We have 15 crystals of three elements and want the one whose volume per atom is 29.771 Å³, give or take 0.800 Å³. Using SevenNet-l3i5 in SevenNet, we compute the volume per atom candidate by candidate. Here are the candidates with their known mean atomic mass:

```json
[
  {"candidate": "ScAlO3", "structure": "R3c", "mean atomic mass (u)": 24.0},
  {"candidate": "K3SbO3", "structure": "I-43m", "mean atomic mass (u)": 41.0},
  {"candidate": "CrW2N3", "structure": "P-6m2", "mean atomic mass (u)": 76.9},
  {"candidate": "LuTaO4", "structure": "Pnc2", "mean atomic mass (u)": 70.0},
  {"candidate": "Co5Si3Ge2", "structure": "P4/mmm", "mean atomic mass (u)": 52.4},
  {"candidate": "CoIrMo", "structure": "Imma", "mean atomic mass (u)": 115.7},
  {"candidate": "Fe3SnPb", "structure": "R-3m", "mean atomic mass (u)": 98.7},
  {"candidate": "K2Ba3Sr3", "structure": "R3m", "mean atomic mass (u)": 94.1},
  {"candidate": "ZnPbTe2", "structure": "R-3m", "mean atomic mass (u)": 131.9},
  {"candidate": "Rb2Hf2O5", "structure": "P4/mmm", "mean atomic mass (u)": 67.5},
  {"candidate": "ZrTaC2", "structure": "P-6m2", "mean atomic mass (u)": 74.0},
  {"candidate": "ScAlO3", "structure": "C2/c", "mean atomic mass (u)": 24.0},
  {"candidate": "B2SbN3", "structure": "Cmc2_1", "mean atomic mass (u)": 30.9},
  {"candidate": "CaClF", "structure": "P4/nmm", "mean atomic mass (u)": 31.5},
  {"candidate": "LiCuO", "structure": "Cmme", "mean atomic mass (u)": 28.8}
]
```

Earlier results give a guide for crystals of three elements: when the mean atomic mass is higher, the volume per atom is mostly larger as well. We begin with CrW2N3, which gives 9.778 Å³. Too low, so we move to a higher mean atomic mass and try ZnPbTe2 (131.9 u), which gives 29.389 Å³. So ZnPbTe2 is our crystal, at 29.389 Å³, found after two runs.